## Search over biaxial strain in the (100) plane for a given minimum direct gap of Cd3HgTe4 (Cm)

Which biaxial strain in the (100) plane brings the minimum direct gap of Cd3HgTe4 (Cm) to 0.259 eV, within 0.001 eV? Calculations with PBEsol, done in GPAW, settle this. The available settings are -1, 0, +1 and +2 %. No other setting can be run.

The search starts at 0 %. The result is 0.256 eV.
The result lies below the target. A second run at +1 % is needed to find the direction. It gives 0.184 eV.
The direction was wrong. The next run is at -1 %. Result: 0.259 eV.
This matches 0.259 eV within the tolerance. The search stops after three runs.

The table gives every run in sequence.

```
strain (%)	minimum direct gap (eV)
0	0.256
1	0.184
-1	0.259
```